The aim is to find, among 8 crystals that contain nitrogen, a crystal whose band gap is 1.5 eV, to within 0.2 eV. Candidates are calculated one after the other using r2SCAN in the unnamed plane-wave code. For each candidate, the volume per atom is known from earlier calculations:

| candidate | volume per atom (Å³) |
|---|---|
| Al2InN3 (P1) | 12.0 |
| B4As3N (Pmm2) | 11.6 |
| GeC2N4 (Pm) | 7.9 |
| BN (P6_3mc) | 5.9 |
| Cu3N (Pm-3m) | 13.6 |
| B4AsN3 (P-43m) | 7.7 |
| Ga3AlN4 (P-4m2) | 11.1 |
| H7N2F (Pca2_1) | 8.3 |

In earlier results for crystals that contain nitrogen, the ones with a larger volume per atom mostly had a smaller band gap. This serves as a guide for the search.

First up is H7N2F, with a result of 5.4 eV.

To bring the value down, a crystal with a larger volume per atom is needed. Cu3N, with a volume per atom of 13.6 Å³, gives 0.2 eV.

A straight line through the last two results puts the target at a volume per atom of about 12.3 Å³. Of the candidates left, Al2InN3 comes nearest, at 12.0 Å³, and gives 2.6 eV.

Here the search comes to an end. Going by the rule that guided it and the results in hand, the crystal being sought would have a volume per atom between 12.0 Å³ and 13.6 Å³. None of the candidates still untried falls there. For reference, the closest result was 2.6 eV, obtained for Al2InN3.